The task is to locate the biaxial strain in the (001) plane at which ZnSe (zinc blende) reaches a band gap of 3.135 eV, with a tolerance of 0.001 eV. Calculations were done with PBE0@PBE in GPAW 26.7.0. Relaxation of the crystal structures had been carried out with PBEsol beforehand. Only the following settings can be checked: -2, -1, 0, +1 and +2 %.

Run 1 was made at 0 % and gave 3.126 eV. That is too low, and one run does not show which way to go. A second run at +1 % gives 3.031 eV. Since the last step moved away from the target, the next run is at −1 %, on the opposite side. Result: 3.135 eV. That is within tolerance of the target, so the search stops here.